Searching crystals that contain vanadium for a target volume per atom

Question: which of 11 crystals that contain vanadium has a volume per atom of 15.00 Å³, within 0.20 Å³? The volume per atom is calculated one candidate at a time with PBEsol in VASP 6.6.1. Each candidate's mean atomic mass is known in advance, as follows:

```json
[
  {"candidate": "Ta3VO10", "structure": "P4mm", "mean atomic mass (u)": 53.84},
  {"candidate": "HfTiNbVSi8", "structure": "Cm", "mean atomic mass (u)": 49.57},
  {"candidate": "TiVMnCu", "structure": "P4mm", "mean atomic mass (u)": 54.32},
  {"candidate": "HfVB2", "structure": "Pmc2_1", "mean atomic mass (u)": 62.76},
  {"candidate": "VAlB", "structure": "Cmcm", "mean atomic mass (u)": 29.58},
  {"candidate": "VPb2AsO6", "structure": "Amm2", "mean atomic mass (u)": 63.63},
  {"candidate": "Sc2V2CuIr", "structure": "P4/mmm", "mean atomic mass (u)": 74.59},
  {"candidate": "VZn2BO6", "structure": "R3", "mean atomic mass (u)": 28.85},
  {"candidate": "La2ScVO6", "structure": "P4/mmm", "mean atomic mass (u)": 46.97},
  {"candidate": "ZrHfV2Si4", "structure": "Pm", "mean atomic mass (u)": 60.49},
  {"candidate": "VW3Si7Ge", "structure": "Imm2", "mean atomic mass (u)": 72.64}
]
```

For crystals that contain vanadium, earlier results link mean atomic mass and volume per atom: where the mean atomic mass is higher, the volume per atom is mostly larger as well. This sets the order of the search. Run 1, VPb2AsO6: 15.37 Å³. The result is too high. Moving to a lower mean atomic mass, ZrHfV2Si4 at 60.49 u gives 14.92 Å³. This crystal matches the target within the tolerance, which ends the search after two runs.